**Locating a crystal of a given effective hole mass among crystals that contain silicon**

Among 10 crystals that contain silicon, we look for an effective hole mass of 2.60 mₑ, within 0.09 mₑ, and run TPSS in VASP 6.6.1 on one candidate at a time. Before these calculations, we relax the crystal structures with PBEsol.

Previous calculations supply the band gap for each candidate, listed here.

```
candidate	structure	band gap (eV)
Si14GeSn	Amm2	0.4
MgZnSi2N4	Pc	3.5
Si3Ge	P3m1	0.4
Si2GeSnO8	Cmm2	2.6
Mg2SiSnN4	I-4	2.1
Si4GeSnN8	Pm	2.8
Si2SnN4	P2_1/m	2.3
Si2GeSnO8	Pm	2.5
Mg2SiH2O5	Imm2	4.7
Si5GeSn3C9	P31m	0.7
```

The search draws on earlier results for crystals that contain silicon, in which the effective hole mass is mostly larger where the band gap is larger.

Our first calculation, on Mg2SiSnN4, returns 1.07 mₑ. The value falls short, so we move to MgZnSi2N4, with a larger band gap of 3.5 eV. It returns 1.14 mₑ. Since the value lies below the target, we choose a larger band gap and calculate Mg2SiH2O5 (4.7 eV), which gives 6.51 mₑ. After three runs, the search ends without a match. The results so far and the search rule place the band gap of the wanted crystal between 3.5 eV and 4.7 eV, yet none of the untried candidates falls in that range. The closest result belongs to MgZnSi2N4, at 1.14 mₑ.